Calculations with PET-OMat-S in UPET were made, one candidate at a time, to find which of 10 crystals of space group P-6 that contain carbon reached a shear modulus of 120 GPa, within 2 GPa. The formation energy of each candidate was already known from earlier calculations and is listed below.

```
candidate,formation energy (eV/atom)
TaCrC2,0.12
TaV4WC6,-0.21
TaNb2Cr3C6,0.13
TaNbCN,-0.70
NbVC2,-0.02
TaVCN,-0.58
Ta3V2CrC6,-0.03
Ta2VC3,-0.08
Ta2NbC3,-0.15
TaWCN,-0.39
```

In selecting candidates, I relied on the trend found earlier for crystals of space group P-6 that contain carbon: those with a higher formation energy mostly showed a lower shear modulus.

The first candidate was NbVC2, whose shear modulus came out as 95 GPa. This was too low, so a crystal with a lower formation energy was tried next: TaV4WC6, with a formation energy of -0.21 eV/atom. It gave 167 GPa. From the last two results, a straight line suggested a formation energy of about -0.09 eV/atom. Among those left, Ta2VC3 was nearest at -0.08 eV/atom, and its result was 89 GPa. A linear estimate from the last two results put the target near a formation energy of -0.13 eV/atom. The closest remaining candidate was Ta2NbC3 (-0.15 eV/atom), which gave 120 GPa. This crystal therefore matched the target of 120 GPa, and the search was complete after four runs.